Finding the share of Pt replaced by Pd at which Pt8Si7Ge (Pm) reaches the wanted formation energy

The task is to find the share of Pt replaced by Pd giving Pt8Si7Ge (Pm) a formation energy of −0.6839 eV/atom, to within 0.0040 eV/atom. Runs are done with PBEsol in GPAW. Calculations can be run at 0, 12.5, 62.5, 75 and 100 % and at no other settings.

The first run, at 62.5 %, gives −0.6369 eV/atom. Too high. One point gives no direction, so the second run is at 75 %, giving −0.6259 eV/atom. A straight line through the last two results meets the target at about 9 %, so we run at the nearest available setting, 12.5 %, and get −0.6767 eV/atom. A straight line through the last two runs reaches the target at about 4 %. The nearest available setting, 0 %, gives −0.6856 eV/atom. The target, −0.6839 eV/atom, is met within tolerance. Search complete.